Calculations with r2SCAN+SOC in VASP 6.6.1 were used to determine at which pressure the volume per atom of PbTe (CsCl type) comes to 29.66 Å³, within 0.10 Å³. Runs are available at 0, 1.5, 3 and 4.5 GPa and at no other settings, which means the setting in question can only be one of these.

A first calculation at 0 GPa yields 31.53 Å³. It is known that pressure lowers the volume per atom. With the current value too high, this pointed the search toward 1.5 GPa, and the run there gave 30.48 Å³. Drawing a straight line through the two most recent points puts the target at roughly 2.7 GPa, and the run at 3 GPa, the nearest available setting, yields 29.60 Å³. The target of 29.66 Å³ is reached at 3 GPa, which gives 29.60 Å³, after three runs.